We run VASP with r2SCAN on LiAl (Fd-3m) and change the pressure until the volume per atom lands on 14.840 Å³, within 0.100 Å³. The runs are limited to 0, 4, 8 and 12 GPa, and nothing in between.

The first run, at 12 GPa, gives 13.385 Å³. Right now we are too low. Here the physics helps: pressure lowers the volume per atom. That points us to 8 GPa, which gives 13.999 Å³. Fitting a straight line to the last two results, we land at roughly 2.5 GPa. The closest setting is 4 GPa, and there we get 14.811 Å³. This one lands close enough to 14.840 Å³, inside the tolerance, and the search ends.

Here are all the runs we just went through, in the order we made them.

| pressure (GPa) | volume per atom (Å³) |
|---|---|
| 12 | 13.385 |
| 8 | 13.999 |
| 4 | 14.811 |